Which value of the share of Pt replaced by Li gives AgAu2Pt3 (C2) the wanted density of states near the Fermi level

The aim was a density of states near the Fermi level of 0.64 states/eV per atom for AgAu2Pt3 (C2), within 0.01 states/eV per atom, by varying the share of Pt replaced by Li. Calculations used PBEsol in the unnamed plane-wave code. Only 0, 5.56, 8.33 and 16.67 % are available as settings for the runs.

A first calculation at 5.56 % yields 0.76 states/eV per atom. Too high. The next run, at 16.67 %, shows which way to go: it gives 0.64 states/eV per atom. This lies within the tolerance, which ends the search after two runs.